### Selection of a crystal with a given Young's modulus from crystals of space group Cm that contain carbon

Which of 11 crystals of space group Cm that contain carbon has a Young's modulus of 169 GPa, within 10 GPa? The Young's modulus is calculated with PET-OMAD-S in UPET 0.3.1, one candidate at a time. The formation energy of each candidate is known from earlier calculations and is listed in the following table.

```json
[
  {"candidate": "HfTaC2", "formation energy (eV/atom)": -0.90},
  {"candidate": "Ge5SnC6", "formation energy (eV/atom)": 0.47},
  {"candidate": "Si5SnC6", "formation energy (eV/atom)": -0.02},
  {"candidate": "Ge7Sn3C2", "formation energy (eV/atom)": 0.43},
  {"candidate": "Si2Ge3C", "formation energy (eV/atom)": 0.36},
  {"candidate": "TaWCN", "formation energy (eV/atom)": -0.70},
  {"candidate": "ZrSi5Ge5C", "formation energy (eV/atom)": 0.05},
  {"candidate": "Si7GeC2", "formation energy (eV/atom)": 0.14},
  {"candidate": "Zr5HfC3N3", "formation energy (eV/atom)": -1.52},
  {"candidate": "SiSnC", "formation energy (eV/atom)": 0.50},
  {"candidate": "TiTa2Nb2C5", "formation energy (eV/atom)": -0.75}
]
```

Earlier results for crystals of space group Cm that contain carbon show that a higher formation energy mostly goes with a lower Young's modulus. This is used to guide the choice of candidates. The first candidate is HfTaC2, and its Young's modulus comes out as 417 GPa. Since the result is too high, a higher formation energy is required. The candidate Si7GeC2 (0.14 eV/atom) gives 171 GPa. The search is ended here, since this crystal is the one sought. It was found after two runs.